# AlGa2P2N (Imm2): the pressure that gives the wanted mean nearest-neighbour distance

At which pressure does the mean nearest-neighbour distance of AlGa2P2N (Imm2) come to 2.138 Å, within 0.005 Å? This is determined with SevenNet-0 in SevenNet 0.13.0. Calculations are available for 0, 5, 10 and 20 GPa only.

The first calculation, at 0 GPa, results in 2.178 Å. The result is too high, and pressure usually brings the atoms closer together. The next setting is therefore 5 GPa, for which 2.141 Å is obtained. This result lies within the tolerance, so no further runs are made.